Finding the share of Cu replaced by Ni that gives CoCu4 (C2/m) a target density of states near the Fermi level

Calculations with PBEsol in VASP are used to find out at which share of Cu replaced by Ni the density of states near the Fermi level of CoCu4 (C2/m) equals 0.77 states/eV per atom, to within 0.01 states/eV per atom. Runs are available only at the following settings: 0, 4.17, 8.33 and 12.5 %.

At 0 %, the first calculation gives 0.70 states/eV per atom. Because the first run was made at an extreme setting and came out too low, every remaining choice lies on one side of it. The workflow therefore moves to 8.33 %, and this run returns 0.77 states/eV per atom. The search is complete after two runs, because this value is within the tolerance.